The mean nearest-neighbour distance of ZrHfTi2N4 (Cmmm) should come to 2.227 Å, within 0.001 Å. The question is which biaxial strain in the (001) plane achieves this. Runs with PW91 in VASP 6.6.1 are used to find out. Settings are fixed in advance. They are 0, +1.5, +3 and +4.5 %, and runs are possible at these only.

The first run is at 0 %. It gives 2.206 Å. So far the result is too low. Since stretching a crystal usually moves its atoms apart, the search moves to +1.5 %. That run gives 2.221 Å. The last step went the right way. It did not go far enough. The next run is at +3 %. It gives 2.227 Å. The target is met. The search ends here, after three runs.

The table lists all runs described above. They appear in the order they were made.

```
strain (%)  mean nearest-neighbour distance (Å)
0                                         2.206
1.5                                       2.221
3                                         2.227
```